# Selecting one of the crystals that contain vanadium by density

This section searches 13 crystals that contain vanadium for one with a density of 4.62 g/cm³ within 0.20 g/cm³. Each candidate's density is calculated in turn with AM05, using VASP 6.6.1.

Each candidate's mean atomic mass is known beforehand and is given in the table below.

```
candidate	mean atomic mass (u)
VIrRuGe (P4mm)	104
ZrVN2 (P-6m2)	43
Nb5VSn2 (P-4m2)	94
TiVSi4 (F222)	35
VSi2 (Fddd)	36
Li2VBiO6 (R3)	37
HfV2C3 (P-3m1)	53
V6SiGe (Pm-3)	51
Nb4VC2N3 (P-6m2)	49
VCr3 (Fm-3m)	52
Nb2VSn (Ama2)	89
TiVO4 (I-4m2)	27
V3Pd (Cu3Au type)	65
```

For crystals that contain vanadium, previous results indicate that the density is mostly higher where the mean atomic mass is higher, and the search makes use of this.

A first calculation, for ZrVN2, returns 7.06 g/cm³. This is too high, so a crystal with a lower mean atomic mass comes next: TiVO4, whose mean atomic mass is 27 u. It gives 4.08 g/cm³. Linear estimate from the last two results: mean atomic mass about 30 u. Closest remaining candidate: TiVSi4, at 35 u. Result: 4.49 g/cm³. That matches the target of 4.62 g/cm³ to within tolerance, so this crystal is the one sought, found after three runs.